This section locates, by rev-vdW-DF2 calculations in VASP 6.6.1, the strain along [001] under uniaxial stress for which the uniaxial stress of ZrPdSe4 (P2/m) equals 0.624 GPa within 0.100 GPa. Calculations are available only at -2.4, -1.2, +1.2 and +2.4 %.

The calculation at +2.4 %, the starting point, gives 1.208 GPa. The value so far is too high. Since more stretching needs more tensile stress, the next run used −1.2 %, which gave −0.614 GPa. The linear estimate from the last two runs places the target near +1.2 %. We run at +1.2 %, the closest available setting, and obtain 0.600 GPa. This value falls within the tolerance, and no further runs are needed.